Our task is to find the biaxial strain in the (001) plane at which SnTe (rock salt) has a strain normal to the plane of −0.12 %, within 0.01 %. We shall do this by running r2SCAN calculations in VASP. Runs are possible at -3, -1.5, +1.5 and +3 %, and at no other settings in between or beyond these.

The first run, at −3 %, gives 0.07 %.

With the value currently too high, we can use the fact that a crystal that is stretched in a plane usually gets thinner across it. This points us to +1.5 %, which gives −0.05 %.

A straight line through the last two runs reaches the target at about +4.1 %. The nearest setting available is +3 %, which gives −0.12 %.

That falls within the tolerance, and the search is complete.